At which biaxial strain in the (0001) plane does the mean nearest-neighbour distance of GePb2S3 (P-3m1) come to 2.8398 Å, within 0.0030 Å? This is answered by PBEsol calculations carried out in VASP. The settings available for runs are limited to -2.4, -1.2, 0, +1.2 and +2.4 %.

At 0 %, a value of 2.8268 Å is obtained.

It is known that stretching a crystal usually moves its atoms apart. With the current value too low, +1.2 % was therefore chosen next, and 2.8402 Å was obtained. The target of 2.8398 Å is thus met within the tolerance, and the search is concluded after two runs.